### Locating the biaxial strain in the (100) plane at which Ca2SiO4 (Pnma) attains a prescribed density

Calculations with PBEsol in VASP are used to determine the biaxial strain in the (100) plane at which Ca2SiO4 (Pnma) attains a density of 3.02 g/cm³, to within 0.01 g/cm³. The calculations, however, can be carried out only at the settings -2, -1, 0, +1 and +2 %, and the answer must therefore be sought among these values.

At -2 %, the starting point, the result is 3.05 g/cm³.

It is known that stretching a crystal usually lowers its density. With the current value too high, this fixes the side on which the search must continue, and the run with -1 % returned 3.02 g/cm³. This meets the target 3.02 g/cm³ within the tolerance, which concludes the search after two runs.